We search 10 crystals of space group I4/mmm that contain aluminium for a shear modulus of 143 GPa, with a tolerance of 3 GPa. Candidates are calculated one by one using HSE06 in the unnamed code. For each candidate the mean nearest-neighbour distance is already known from previous calculations, as shown below.

| candidate | mean nearest-neighbour distance (Å) |
|---|---|
| V2Al | 2.548 |
| Cr2Al | 2.427 |
| NbAl5Ir2 | 2.586 |
| Al4Co2AgRu | 2.468 |
| NbAl5Ni2 | 2.482 |
| Mn2Al | 2.375 |
| Al4Co2RhRu | 2.497 |
| AlCu2 | 2.549 |
| NbAl5Pt2 | 2.584 |
| Al4Co2CuRu | 2.443 |

The search is guided by earlier results for crystals of space group I4/mmm that contain aluminium: where the mean nearest-neighbour distance is larger, the shear modulus is mostly lower. Starting with NbAl5Pt2, we get 70 GPa. This is too low, so the next candidate has a smaller mean nearest-neighbour distance: Cr2Al, with 2.427 Å. It gives 135 GPa. The value is too low. Mn2Al, with a smaller mean nearest-neighbour distance of 2.375 Å, comes next and gives 142 GPa. With this result the target of 143 GPa is met, and the search among the crystals is complete.